Searching among crystals of three elements for a wanted mean nearest-neighbour distance

The task is to find, among 17 crystals of three elements, one whose mean nearest-neighbour distance is 2.1380 Å, within 0.0400 Å. Candidates are calculated one after another with PBE in Quantum ESPRESSO 7.5.

The table below gives the known mean atomic mass of every candidate.

| candidate | mean atomic mass (u) |
|---|---|
| CuGe2N3 (Cmc2_1) | 41.8 |
| ReW2Mo (Ama2) | 162.5 |
| Zn2CdO3 (I-4m2) | 48.5 |
| Ga2CdSe4 (I-4) | 81.1 |
| AlTlO2 (Fd-3m) | 65.8 |
| TaCo2Ir (P4/mmm) | 122.8 |
| NbAl3Pt2 (Pmc2_1) | 94.0 |
| CsMnI3 (P6_3/mmc) | 113.7 |
| Sc3AlN4 (Cmmm) | 27.2 |
| Na3LiO2 (Ibam) | 18.0 |
| MnAuSb (half-Heusler) | 124.6 |
| TiGeO3 (Amm2) | 33.7 |
| Zr2HfN3 (I4/mmm) | 67.2 |
| Ge4Te3Se (R3m) | 94.0 |
| Co2IrSi6 (I4/mmm) | 53.2 |
| Lu2Si2O7 (C2/m) | 47.1 |
| Al3As2P (I-4m2) | 43.6 |

We choose candidates with one rule in mind: in earlier results for crystals of three elements, those with a higher mean atomic mass mostly had a larger mean nearest-neighbour distance.

1. The calculation for NbAl3Pt2, our first candidate, gives a mean nearest-neighbour distance of 2.5781 Å.
2. The value is above the target. A lower mean atomic mass is therefore sought, and Lu2Si2O7 (47.1 u) is calculated next, giving 1.7392 Å.
3. From the last two results, a linear estimate places the target at a mean atomic mass of about 69.4 u. Among the candidates left, Zr2HfN3 with 67.2 u is nearest. It gives 2.2589 Å.
4. A straight line through the last two results puts the target at a mean atomic mass of about 62.5 u. Of the remaining candidates, AlTlO2 comes closest, with 65.8 u, and gives 2.1536 Å.

The result is close enough to 2.1380 Å, so we have found the crystal we were after.